This search looks for the biaxial strain in the (0001) plane that brings the mean nearest-neighbour distance of Co3Ni4Cu3 (P3m1) to 2.4721 Å. A deviation of up to 0.0020 Å is accepted. All runs use MACE-MPA-0 in MACE. Calculations could be carried out at -2, -1, 0, +1 and +2 % and at no other settings.

A first calculation at 0 % returns 2.4803 Å. The value obtained so far is too high. Since stretching a crystal usually moves its atoms apart, the search moves to -1 %. This run gives 2.4712 Å. The result falls within the tolerance. In total, the search took two runs.